**How the pressure sets the lattice parameter b of Co3NiSi8 (Cmmm)**

In this example, the question is at which pressure the lattice parameter b of Co3NiSi8 (Cmmm) reaches 10.5707 Å, within 0.0100 Å. To answer it, we run calculations with PBEsol in VASP 6.6.1. For this question, the allowed settings are 0, 5, 10 and 15 GPa. A run at any other setting is not possible.

To begin, a run at 0 GPa yields 10.6544 Å. So far the value is too high. Since pressure usually shortens the lattice parameters, the next setting should lie on the side this points to, so we try 10 GPa. It gives 10.4884 Å.

A straight line through the last two runs reaches the target at about 5.0 GPa. The nearest available setting is 5 GPa, which gives 10.5665 Å. Since this lies within the tolerance, no further runs are needed.